**Searching among crystals of space group P3m1 for a target minimum direct gap**

We search 12 crystals of space group P3m1 for one whose minimum direct gap equals 0.58 eV within 0.06 eV. Each candidate requires a calculation with LDA, carried out in SIESTA. Structural relaxation was carried out beforehand, with PBE. The following table gives the known mean atomic mass of every candidate.

\begin{tabular}{lr}
\hline
candidate & mean atomic mass (u) \\
\hline
Al2InN3 & 35.1 \\
CaGaGeH & 45.9 \\
MgZnO2 & 30.4 \\
RbLiS2 & 39.1 \\
HfSiC2 & 57.6 \\
AlGaIn2N4 & 47.8 \\
Zn3HgS4 & 65.6 \\
MgZnSeS & 50.2 \\
Zn3CdO4 & 46.6 \\
AlGa2As3 & 65.2 \\
Mg3Se2S & 43.8 \\
Al2InSb3 & 89.0 \\
\hline
\end{tabular}

Since earlier results for crystals of space group P3m1 show that a higher mean atomic mass mostly comes with a smaller minimum direct gap, the candidates are chosen with this in mind.

Starting with Zn3CdO4, the minimum direct gap is found to be 0.19 eV. The result falls short of the target. The next candidate therefore has a lower mean atomic mass: RbLiS2 (39.1 u), which gives 0.93 eV. A straight line through the last two results puts the target at a mean atomic mass of about 42.6 u. Of the remaining candidates, Mg3Se2S comes nearest (43.8 u), and it gives 2.47 eV. Against expectation, the result for Mg3Se2S is further from the target than before. Other factors besides the mean atomic mass must play a role. We continue. Since the value lies above the target, CaGaGeH follows, with its higher mean atomic mass of 45.9 u. It yields 0.55 eV. This crystal is therefore the one that was sought, and the search ends here.